Which of 8 crystals that contain gallium has an effective hole mass of 1.816 mₑ, to within 0.070 mₑ? We calculate the effective hole mass with vdW-DF-C09 in SIESTA, one candidate at a time. We take the structures as relaxed with PBE, a separate method from the one behind the tabulated values. The band gap of each candidate is known from earlier calculations and is listed below.

```
candidate     structure  band gap (eV)
AlGaO3               Cm          2.859
Ga5As3P2          I-4m2          0.609
Al5GaSb5P            Pm          0.451
Al5GaSb2As3P         Pm          0.590
Al5GaSb4AsP          Pm          0.467
Al5GaAs5P            Pm          1.360
Al5GaSb3As2P         Pm          0.528
Al5GaInAs7           Cm          1.133
```

For crystals that contain gallium, previous results suggest that the effective hole mass is mostly larger where the band gap is larger. The choice is guided by this.

1. The search begins with Al5GaSb5P, which gives 0.150 mₑ.
2. The value is below the target, so we turn to a crystal with a larger band gap. For Al5GaInAs7, at 1.133 eV, the result is 0.188 mₑ.
3. That is too low, so next we take a crystal with a larger band gap: Al5GaAs5P, whose band gap is 1.360 eV. It gives 0.220 mₑ.
4. The result lies below the target. We therefore move to AlGaO3, with a larger band gap of 2.859 eV, and obtain 4.044 mₑ.

It is worth recording where this search finishes. The bounds on the band gap are 1.360 eV and 2.859 eV, fixed by the results so far and by the guiding rule, and no untried crystal falls between them. The best we managed was 0.220 mₑ, for Al5GaAs5P, after four runs in total.